# Adjusting the biaxial strain in the (010) plane until Co5Cu3 (Fmm2) has the required mean nearest-neighbour distance

Goal: find the biaxial strain in the (010) plane at which Co5Cu3 (Fmm2) has a mean nearest-neighbour distance of 2.4247 Å (±0.0010 Å). All runs used PBEsol in VASP. Runs are only available at -1.5, -1, -0.5 and 0 %.

Starting at 0 %: 2.4529 Å.

So far the result is too high. Because stretching a crystal usually moves its atoms apart, the setting moves to -1 %, which gives 2.4365 Å.

A straight line through the last two runs reaches the target at about -1.72 %. The nearest available setting is -1.5 %, which gives 2.4242 Å.

That is within the tolerance, so the search stops here.